At which pressure does the lattice parameter a of Cd4SiSnO8 (P2/m) reach 5.622 Å, within 0.002 Å? This is answered with optB88-vdW calculations in SIESTA 5.4.2. The available settings are limited to 0, 1.5, 3, 4.5 and 6 GPa.

Starting at 0 GPa, the calculation gives 5.635 Å. Pressure usually shortens the lattice parameters. With the value too high, the next run uses 3 GPa and gives 5.607 Å.

From a straight line through the two latest results, the target is expected near 1.4 GPa. At 1.5 GPa, the nearest setting available, the result is 5.622 Å. This meets the target of 5.622 Å within tolerance, so no further runs are needed.